## Finding the biaxial strain in the (0001) plane that gives WSeS (P-3m1) a chosen in-plane stress

At which biaxial strain in the (0001) plane does the in-plane stress of WSeS (P-3m1) reach -3.098 GPa, within 0.500 GPa? This section answers the question with GFN1-xTB calculations in tblite. Calculations are available at -2.4, -1.2, +1.2 and +2.4 % and at no other settings.

The first run, at +1.2 %, gives 2.508 GPa. To correct a value that is too high, we use the fact that more stretching needs more tensile stress. This leads to -2.4 %, and the run gives -5.780 GPa.

From the last two runs, a linear estimate gives about -1.2 %. The run at -1.2 %, the nearest setting available, yields -2.768 GPa. With this result close enough to -3.098 GPa, the search ends after three runs.

The runs discussed above are gathered in the following table, listed in the order they were carried out.

| strain (%) | in-plane stress (GPa) |
|---|---|
| 1.2 | 2.508 |
| -2.4 | -5.780 |
| -1.2 | -2.768 |